At which biaxial strain in the (0001) plane does the volume per atom of ScTaC2 (R-3m) come to 11.302 Å³, within 0.020 Å³? To answer this, PET-OMAD-S calculations are run in UPET 0.3.1 at several settings. Only the settings -0.8, 0, +0.8 and +1.6 % can be computed.

Starting at +0.8 %, the calculation returns 11.574 Å³.
The current result is too high. Since stretching a crystal usually gives it more volume, the next setting is chosen on the side that corrects this, which is −0.8 %. It gives 11.311 Å³.
That is close enough to the target of 11.302 Å³, and the search stops after two runs.